The task in this entry is to find the pressure at which the density of ZrRu (CsCl type) comes to 9.42 g/cm³, with a tolerance of 0.02 g/cm³. I use PBE in CP2K. Only the settings 0, 2, 4, 6 and 8 GPa are open to calculation.

The run at 0 GPa comes first and gives 9.05 g/cm³. So far the result is too low. It is known that pressure raises the density. This points me to 2 GPa, and that run gives 9.14 g/cm³. A straight line through the last two runs reaches the target at about 8.2 GPa. The nearest setting available is 8 GPa, which gives 9.42 g/cm³. This run settles the question. The setting 8 GPa gives 9.42 g/cm³.